For Zr3HfCN3 (Amm2) I wanted the strain along [001] under uniaxial stress at which the volume per atom reaches 12.213 Å³, within 0.020 Å³. I searched for it with PET-OMat-S calculations in UPET. Runs can be done at -3.6, -2.4, -1.2 and 0 % and at no other setting.

I began with a run at 0 % and got 12.253 Å³.

At this point the result was too high. It is known that stretching a crystal usually gives it more volume, and that told me which side to search on. The next setting was -2.4 %, with a result of 12.071 Å³.

Since the target falls between the runs at -2.4 % and 0 %, I chose -1.2 %, between the two. It gave 12.162 Å³.

This search ended without a match. -1.2 % and 0 % are next to each other among the available settings, and their results enclose 12.213 Å³, yet both fall outside the tolerance. I record 0 % as the closest, with 12.253 Å³. Interpolating linearly between them puts the target at about -0.5 %.